The strain along [0001] under uniaxial stress at which Ga3In3As2N4 (P3m1) reaches a desired mean nearest-neighbour distance

This search asks which strain along [0001] under uniaxial stress gives Ga3In3As2N4 (P3m1) a mean nearest-neighbour distance of 2.1549 Å, to within 0.0005 Å. Each step is a PET-MAD-S 1.6 calculation in UPET 0.3.1. Only the settings 0, +0.75, +1.5 and +2.25 % are available for calculation.

At +0.75 %, the calculation returns 2.1579 Å. So far the result is too high, and physics points the way: stretching a crystal usually moves its atoms apart. The search therefore tries 0 % and obtains 2.1549 Å. That meets the target of 2.1549 Å within the tolerance, so no further runs are needed.